Target density for BP (wurtzite): a search over biaxial strain in the (0001) plane

Using tblite with GFN1-xTB, the search determines the biaxial strain in the (0001) plane at which the density of BP (wurtzite) equals 2.84 g/cm³, within a tolerance of 0.01 g/cm³. Runs are possible only at the following settings: -2, -1, 0, +1 and +2 %.

The first run, at 0 %, gives 2.90 g/cm³. It is known that stretching a crystal usually lowers its density. With the value so far too high, the workflow continues on the side this indicates and calculates +2 %, which yields 2.79 g/cm³. From the last two points, a linear estimate places the target at roughly +1.1 %. The run at +1 %, the closest setting on offer, returns 2.84 g/cm³. Since the result falls inside the tolerance, the search is complete after three runs.

All of these runs are collected in the following table, in the sequence in which they were carried out.

| strain (%) | density (g/cm³) |
|---|---|
| 0 | 2.90 |
| 2 | 2.79 |
| 1 | 2.84 |